This search looks for the pressure that gives In2PI (P-6m2) a mean nearest-neighbour distance of 2.7691 Å, to within 0.0030 Å. Each run is a rev-vdW-DF2 calculation in Quantum ESPRESSO 7.5. Calculations are available only at 0, 1, 2 and 4 GPa.

The first run, at 0 GPa, gives 2.8191 Å. The last result was too high. In general, pressure usually brings the atoms closer together. This led to 2 GPa as the next setting, with a result of 2.7871 Å. By a linear estimate, the target lies at about 3.1 GPa. The run is made at 4 GPa, the nearest possible setting. It yields 2.7688 Å. This is within the tolerance, and the search ended.

Each run described above is listed below. The rows follow the order of the runs.

| pressure (GPa) | mean nearest-neighbour distance (Å) |
|---|---|
| 0 | 2.8191 |
| 2 | 2.7871 |
| 4 | 2.7688 |